## Which pressure gives LuYAl2O6 (I-42m) the volume per atom I want

To find the pressure at which the volume per atom of LuYAl2O6 (I-42m) comes to 9.722 Å³, give or take 0.040 Å³, I did a series of r2SCAN runs in the unnamed code. Runs are possible at 0, 5, 10, 15 and 20 GPa and at no other settings.

The first run, at 0 GPa, gives 9.920 Å³. The result so far is too high. Since pressure lowers the volume per atom, I moved to 10 GPa, which gives 9.509 Å³.

Drawing a straight line through the last two results puts the target near 4.8 GPa. So next is 5 GPa, giving 9.703 Å³. This meets the target of 9.722 Å³ within the tolerance, and I stopped after three runs.